The aim is to find, among 14 crystals of space group P3m1, a crystal whose basal-plane phonon-limited resistivity at 300 K equals 32.6 μΩ cm to within 2.0 μΩ cm. Candidates are evaluated successively by r2SCAN calculations with the unnamed plane-wave code. For each candidate, the Fermi velocity has been determined in earlier calculations. These values are collected below.

| candidate | mean Fermi velocity (×10⁵ m/s) |
|---|---|
| VMoC | 4.9 |
| ZrNbN | 4.1 |
| PdTeSe | 5.8 |
| InAg2Au | 11.5 |
| ZrHfCN | 5.6 |
| AlWMoC | 3.5 |
| PtTeSe | 4.5 |
| VMoSiC | 2.6 |
| WMoB | 6.1 |
| TiNbN | 3.3 |
| WMoSiC | 4.6 |
| ZrHfAsC | 3.3 |
| InNiAuSn | 7.9 |
| TiMoN | 5.0 |

For crystals of space group P3m1, prior data suggest that the Fermi velocity and the basal-plane phonon-limited resistivity at 300 K move in opposite directions: a higher Fermi velocity mostly coincides with a lower basal-plane phonon-limited resistivity at 300 K. This relation is used to guide the search.

Calculation of the basal-plane phonon-limited resistivity at 300 K of TiNbN, the first candidate, gives 39.6 μΩ cm. This result is too high, so a crystal with a higher Fermi velocity is chosen next: ZrNbN, with a Fermi velocity of 4.1 ×10⁵ m/s. It gives 35.9 μΩ cm. Drawing a straight line through the last two points, the target corresponds to a Fermi velocity near 4.8 ×10⁵ m/s. Of those left, VMoC is closest at 4.9 ×10⁵ m/s, and its result is 14.1 μΩ cm. A linear estimate places the target at a Fermi velocity of about 4.2 ×10⁵ m/s. Among the candidates still available, PtTeSe (4.5 ×10⁵ m/s) lies nearest and returns 49.7 μΩ cm. The value lies above the target. The next candidate, WMoSiC, has a higher Fermi velocity of 4.6 ×10⁵ m/s and gives 31.8 μΩ cm. With this result, the desired crystal has been found after five runs in total.